**Finding the right pressure for the minimum direct gap of GaInN2 (R-3m)**

The question was at which pressure the minimum direct gap of GaInN2 (R-3m) reaches 0.98 eV, to within 0.02 eV. I've tried to answer it with PBEsol calculations in the unnamed code. The set-up only allows runs at 0, 4, 8 and 16 GPa, so I can't check any intermediate values.

Starting at 0 GPa, I obtained 0.63 eV. The first run used a setting at one end of the range, and its result was too low. That leaves only the settings on one side, so I tried 8 GPa next, which gave 0.81 eV. Fitting a straight line to the last two runs points to about 15.6 GPa. The run at 16 GPa, as close to that as the settings allow, gave 0.98 eV. That falls within the tolerance, so no further runs were needed.